The aim is to find the pressure that brings the lattice parameter a of TaW2Mo2C5 (P3m1) to 2.939 Å, to within 0.001 Å. Each run is a calculation with PET-OMat-S in UPET. Calculations are available only at 0, 1.5, 3, 4.5 and 6 GPa.

A first run at 4.5 GPa yields 2.926 Å. So far the value is too low. It is known that pressure usually shortens the lattice parameters, and this points to 1.5 GPa as the next setting. The calculation there gives 2.935 Å. A linear estimate from the two latest runs gives about 0.2 GPa. Running at 0 GPa, the closest available setting, yields 2.939 Å. That is close enough to the target of 2.939 Å, and the search stops here.